# On locating a prescribed density among crystals of space group Fm-3m

The following question is considered: which of 8 crystals of space group Fm-3m has a density of 2.3 g/cm³, within 0.3 g/cm³? The density is obtained with PBE in the unnamed plane-wave code, one candidate after another. The candidates are listed below together with their mean atomic mass, which is already known.

| candidate | mean atomic mass (u) |
|---|---|
| WGe2 | 109.70 |
| NiSi2 | 38.29 |
| K2YZnC6N6 | 24.29 |
| Sc3Cu | 49.60 |
| CaInO6 | 31.36 |
| Au3Ir | 195.78 |
| NbAl6W | 54.83 |
| K3Pd | 55.93 |

In earlier results for crystals of space group Fm-3m, the density mostly rises with the mean atomic mass, a higher mean atomic mass going with a higher density. This trend guides the selection.

For the first candidate, K2YZnC6N6, the calculation gives 1.7 g/cm³.

This result is too low, so a crystal with a higher mean atomic mass is taken next: NiSi2, with a mean atomic mass of 38.29 u. It gives 4.7 g/cm³.

A straight line through the last two points meets the target at a mean atomic mass of about 27.09 u. The candidate nearest to this among those left is CaInO6 (31.36 u), which gives 2.3 g/cm³.

The result lies within the tolerance of the target, so this is the crystal that was looked for, and the search is concluded after three runs.